A mean nearest-neighbour distance of 2.02 Å, to within 0.03 Å, is wanted from among 11 crystals that contain arsenic. The mean nearest-neighbour distance is worked out in the unnamed code with r2SCAN, one crystal at a time. The candidates, with their known mean atomic mass:

```
candidate   structure  mean atomic mass (u)
Sr3Si2As4        C2/c                 68.75
AlIn3As4         P3m1                 83.89
Al2InAs2P       I-4m2                 58.27
GaIn3As4           Cm                 89.23
Al2SbAs          Pmm2                 62.66
In6Sb3AsP2       Pmm2                 99.26
SrCa2As2        P-3m1                 63.52
Ge3As4           P31c                 73.94
NbAsO4           Cmmm                 38.64
Sn3As4         P6_3/m                 93.69
AlAsN2           P3m1                 32.48
```

Earlier results for crystals that contain arsenic show that those with a higher mean atomic mass mostly have a larger mean nearest-neighbour distance. This guides the choice here, though the rule is drawn from crystals that contain arsenic only.

First candidate: In6Sb3AsP2. It gives 2.69 Å. That is too high, so next comes a crystal with a lower mean atomic mass: Al2InAs2P, at 58.27 u. It gives 2.46 Å. Since the value is too high, AlAsN2 is chosen for its lower mean atomic mass of 32.48 u. Its result is 1.90 Å. On a linear estimate the target needs a mean atomic mass of about 38.01 u. Among the remaining candidates, NbAsO4 is closest at 38.64 u. Its result is 2.00 Å. This is the crystal that was looked for, so the search ends here.